Which of these 10 crystals that contain selenium has a minimum direct gap of 1.89 eV, within 0.09 eV? We'll check them one by one, using PBE+D3(BJ) in Quantum ESPRESSO. Before these runs, the structures had already been relaxed, using PBE.

First, the mean atomic mass. We already have it for all of them:

```
candidate,structure,mean atomic mass (u)
BeCdSeS,P3m1,58
Mg2Zn2SeS3,P3m1,44
ZnSeO4,Cmcm,35
MgSeO4,Cmcm,28
Zn4TeSe2S,P3m1,72
Be4Se3S,P-43m,38
K5LiSe3,P-62m,49
Mg3CdSeS3,Amm2,45
Mg2Cd2TeSe3,Pmm2,80
Cd3HgSe2S2,Pmm2,95
```

For crystals that contain selenium, a higher mean atomic mass mostly goes with a smaller minimum direct gap. That is what earlier results show. So it guides our choice.

First candidate: Cd3HgSe2S2. Result: 0.23 eV. The value is too low, so we move to a lower mean atomic mass. We take BeCdSeS (58 u) and get 1.01 eV. Below target. Next is Be4Se3S, whose mean atomic mass is lower, at 38 u. We get 2.60 eV. That's above the target. We go for a higher mean atomic mass: K5LiSe3, with 49 u. Result: 1.41 eV. From the last two points, a straight line gives a mean atomic mass of roughly 45 u. Mg3CdSeS3 is closest among the rest, at 45 u. We get 1.91 eV. Good. This is the crystal we wanted.